Question: which biaxial strain in its plane brings the band gap of SbAsTe2S (single layer) to 0.749 eV, within 0.010 eV? Method: PBE in GPAW 26.7.0. The choice of setting is limited to -2, -1, 0, +1 and +2 %.

The search starts at 0 %. The result there is 0.836 eV.
This is too high. One run does not show which way to go, so a second run is made at +2 %. It gives 0.654 eV.
A straight line through the last two runs reaches the target at about +1.0 %. The nearest available setting is +1 %. It gives 0.753 eV.
The target is met at +1 %, where the value is 0.753 eV.